At which pressure does the mean nearest-neighbour distance of BaMnAsP (I4/mmm) come to 2.6741 Å, within 0.0010 Å? The question was answered with PBEsol calculations carried out in VASP 6.6.1. Runs are available at 0, 0.5, 1 and 2 GPa and at no other settings, which means the setting in question can only be one of these.

Starting at 0 GPa, the calculation gives 2.6872 Å. It is known that pressure usually brings the atoms closer together. With the current value too high, this pointed the search toward 0.5 GPa, and the run there gave 2.6804 Å. A straight line through the last two runs reaches the target at about 0.96 GPa, so the nearest available setting, 1 GPa, is taken next and gives 2.6739 Å. The result is within the tolerance of the target, which concludes the search.